Which of 9 crystals of two elements has a bulk modulus of 245.67 GPa, within 7.00 GPa? The candidates were calculated one at a time with optB88-vdW in CP2K 2026.2 to answer this.

Known from earlier work, the mean nearest-neighbour distance of each candidate appears in the table below.

| candidate | mean nearest-neighbour distance (Å) |
|---|---|
| YIn3 (Cu3Au type) | 3.2928 |
| SiGe (R-3m) | 2.3951 |
| TaNb (CsCl type) | 2.8649 |
| TiMo (Cmmm) | 2.6546 |
| ReO3 (ReO3 type) | 1.8805 |
| WP (WC type) | 2.4746 |
| TaAs (rock salt) | 2.6424 |
| CdSe (rock salt) | 2.8832 |
| AlN (zinc blende) | 1.9016 |

Since earlier results for crystals of two elements mostly pair a larger mean nearest-neighbour distance with a lower bulk modulus, candidates were chosen with this in mind.

SiGe is taken first, and its bulk modulus comes to 71.15 GPa.

The value is too low, which points to a crystal with a smaller mean nearest-neighbour distance, and ReO3, whose mean nearest-neighbour distance is 1.8805 Å, yields 246.61 GPa.

This is the crystal the search was looking for, so no further candidates were examined.